In this example we search for a value of the share of Al replaced by Ga. At that value, the mean nearest-neighbour distance of Al3InO6 (R3) should be 1.9751 Å, give or take 0.0030 Å. We use SevenNet-l3i5 in SevenNet for every run. Keep in mind that only a few settings are available. They are 0, 33.3, 66.7 and 100 %.

Let us start with 33.3 %. The result is 1.9254 Å.

The result is below the target. We do not yet know the direction to move. We try 66.7 % and get 1.9535 Å.

Draw a straight line through the last two runs. It reaches the target at about 92 %. The nearest available setting is 100 %, which gives 1.9754 Å.

The result is close enough to the target of 1.9751 Å. We can stop the search now.